# Worked example: which strain along [0001] under uniaxial stress yields the wanted minimum direct gap for AlIn2N3 (P-3m1)

The minimum direct gap of AlIn2N3 (P-3m1) depends on the strain along [0001] under uniaxial stress. We look for the strain along [0001] under uniaxial stress at which it equals 0.876 eV, within 0.030 eV. All runs use PBEsol in Quantum ESPRESSO 7.5. The calculations are limited to the settings -2.4, -1.2, 0, +1.2 and +2.4 %.

Step 1: run at 0 %. The value is 1.161 eV. We are above the target. To find the direction, we make a second run at +1.2 %. It yields 1.030 eV. From the last two points, a straight line predicts the target at roughly +2.6 %. We choose +2.4 %, which is closest. The result is 0.890 eV. This is within the tolerance. The search ends here.